## Selection among crystals of space group Cmmm by Fermi velocity

Among 15 crystals of space group Cmmm, one with a Fermi velocity of 3.87 ×10⁵ m/s, within 0.20 ×10⁵ m/s, was searched for by calculating candidates one by one with PBE in VASP 6.6.1. Below, the candidates are listed together with their mean nearest-neighbour distance, taken from earlier calculations.

| candidate | mean nearest-neighbour distance (Å) |
|---|---|
| Fe2CoNi | 2.512 |
| TaMo | 2.762 |
| BaSb2 | 3.215 |
| AlNiCu2 | 2.540 |
| VW | 2.650 |
| MnRu | 2.556 |
| TiRe | 2.654 |
| NiCu2Pt | 2.611 |
| HfNb | 2.948 |
| ZrVSi2 | 2.557 |
| V3Ga | 2.603 |
| WMo3 | 2.741 |
| NbAl | 2.821 |
| ReMo | 2.713 |
| HfTaSi2 | 2.639 |

Among crystals of space group Cmmm, a larger mean nearest-neighbour distance has mostly gone with a higher Fermi velocity in earlier results. The search was guided by this relation.

The first candidate, HfTaSi2, gives a Fermi velocity of 5.28 ×10⁵ m/s.

Being too high, the value calls for a smaller mean nearest-neighbour distance. For Fe2CoNi, with 2.512 Å, the result is 2.90 ×10⁵ m/s.

Following the linear estimate of about 2.564 Å for the mean nearest-neighbour distance, the next candidate was ZrVSi2 (2.557 Å), which yields 3.88 ×10⁵ m/s.

This crystal is therefore the one sought, and the search ended after three runs.